### CoNiPt2Si4 (Pm): density as controlled by biaxial strain in the (001) plane

Target: a density of 9.297 g/cm³ ± 0.020 g/cm³ for CoNiPt2Si4 (Pm). The setting varied is biaxial strain in the (001) plane, and each run is a PET-OMat-S calculation in UPET. The available settings are limited to 0, +1.5, +3 and +4.5 %.

A first calculation at 0 % returns 9.433 g/cm³. The value so far is too high. Since stretching a crystal usually lowers its density, the next run used +1.5 %, which gave 9.295 g/cm³. The value is accepted, being within the tolerance, and the search ends. Between the runs, an interpolated estimate for exactly 9.297 g/cm³ is +1.48 %.